The aim is to find, among 11 crystals that contain nitrogen, one with a band gap of 5.27 eV within 0.10 eV. Candidates are calculated one by one using LDA in the unnamed code.

The table below gives the known mean atomic mass of every candidate.

```
candidate          mean atomic mass (u)
GaAlN2 (Cm)                        31.2
C3N4 (R3m)                         13.2
GaN (P6_3/mmc)                     41.9
Zr3N4 (Pnma)                       47.1
GdN (WC type)                      85.6
CrN (R-3m)                         33.0
TaN (P-6m2)                        97.5
VN (rock salt)                     32.5
MgPH6NO5 (Pmn2_1)                  11.1
Ta4N5 (I4/m)                       88.2
NdN (rock salt)                    79.1
```

The search draws on a trend seen in earlier results for crystals that contain nitrogen, where a higher mean atomic mass mostly comes with a smaller band gap. First, GdN is calculated, giving 0.21 eV. The result lies below the target. We therefore move to a lower mean atomic mass and try MgPH6NO5 (11.1 u), which gives 5.24 eV. This crystal meets the target of 5.27 eV, which concludes the search after two runs.